# Matching a target density of states near the Fermi level among crystals that contain nickel

Among 11 crystals that contain nickel, we look for a crystal whose density of states near the Fermi level equals 0.6 states/eV per atom within 0.1 states/eV per atom. Each candidate is calculated in turn with PW91 in SIESTA 5.4.2. We collect the mean nearest-neighbour distance of the candidates, taken from earlier calculations, in the following table.

```
candidate       structure  mean nearest-neighbour distance (Å)
LaNi5              P6/mmm                                 2.53
CoNi2AuSi4             Pm                                 2.33
FeNi3                Cmmm                                 2.48
Co2Ni2Si3Ge            Pm                                 2.30
Ni2CuIr              Pmmm                                 2.57
Ni2Pd2SiGe3            Pm                                 2.40
Li2NiAuO4           I-4m2                                 2.04
TiNiSb       half-Heusler                                 2.58
Ni2SiGe            P2_1/m                                 2.33
Ni3Pt                Cmmm                                 2.58
NiRu3Si3Ge             Pm                                 2.41
```

The choice follows a trend from earlier results for crystals that contain nickel: those with a larger mean nearest-neighbour distance mostly show a higher density of states near the Fermi level. The first candidate, TiNiSb, gives 1.1 states/eV per atom. Since the result is too high, the next candidate has a smaller mean nearest-neighbour distance. For Ni2Pd2SiGe3 (2.40 Å), we obtain 0.3 states/eV per atom. A linear estimate from the last two points suggests a mean nearest-neighbour distance near 2.47 Å. The closest remaining candidate is FeNi3, at 2.48 Å, giving 1.0 states/eV per atom. The last two results place the target at a mean nearest-neighbour distance of about 2.43 Å on a straight line. Nearest among the remaining crystals is NiRu3Si3Ge (2.41 Å), which gave 0.4 states/eV per atom. Search terminated without result. From the results so far and the search rule, the sought crystal should have a mean nearest-neighbour distance between 2.41 Å and 2.48 Å. None of the untried candidates falls in this interval. Closest value obtained: 0.4 states/eV per atom, for NiRu3Si3Ge.